# Tuning the c-axis product of resistivity and mean free path of Re (hcp) by varying the biaxial strain in the (0001) plane

Using PBEsol in Quantum ESPRESSO, we searched for the biaxial strain in the (0001) plane at which Re (hcp) has a c-axis product of resistivity and mean free path of 4.812 ×10⁻¹⁶ Ω m², within 0.040 ×10⁻¹⁶ Ω m². Only -2.4, -1.2, 0, +1.2 and +2.4 % are available as settings for the runs.

The run at 0 % gives 4.474 ×10⁻¹⁶ Ω m². The value falls short of the target. A second run at +1.2 % gives 4.554 ×10⁻¹⁶ Ω m².

The step was in the right direction but too short. A run at +2.4 % gives 4.786 ×10⁻¹⁶ Ω m². The search stops here, since the result matches 4.812 ×10⁻¹⁶ Ω m² within the tolerance.

The table below lists all runs in the order in which they were made.

```
strain (%)  c-axis product of resistivity and mean free path (×10⁻¹⁶ Ω m²)
0                                                                    4.474
1.2                                                                  4.554
2.4                                                                  4.786
```